Locating a desired density among crystals that contain nitrogen

Which of 13 crystals that contain nitrogen has a density of 11.3 g/cm³, within 0.3 g/cm³? Candidates were calculated one after another with MACE-MPA-0 in MACE 0.3.16. The table below lists the known mean atomic mass of each candidate.

```
candidate,structure,mean atomic mass (u)
Zr3Si2GeN8,Pm,37
VAlN2,P-4m2,26
Sc5InN6,P-3m1,35
Zr3HfCr2N6,P-62m,53
SiGeN2O,P1,29
Hf2TiNb3N6,P3m1,64
Sc5Al3N8,P-6m2,26
Ga2PN,R3m,46
CsZrAuN2,P-4m2,90
YSc2Ga2N5,R-3m,39
Zr4Ti3N7,C2/m,43
Ta4VN5,P-6m2,84
ZrHfN2,Pmmn,74
```

For crystals that contain nitrogen, earlier results indicate that the density is mostly higher where the mean atomic mass is higher. This served as a guide in the search.

We began with Sc5InN6, whose density comes out as 5.0 g/cm³. Being too low, the value calls for a higher mean atomic mass. For ZrHfN2, with 74 u, the result is 10.4 g/cm³. Assuming a linear relation between the last two points, the target corresponds to a mean atomic mass of roughly 80 u. Among the candidates left, Ta4VN5 is closest at 84 u, and it yields 13.3 g/cm³. With the results in hand and the search rule applied, the wanted crystal is expected to have a mean atomic mass between 74 u and 84 u. Among the candidates not yet tried, none lies in that range, and the search therefore ends here. The closest value was found for ZrHfN2, namely 10.4 g/cm³.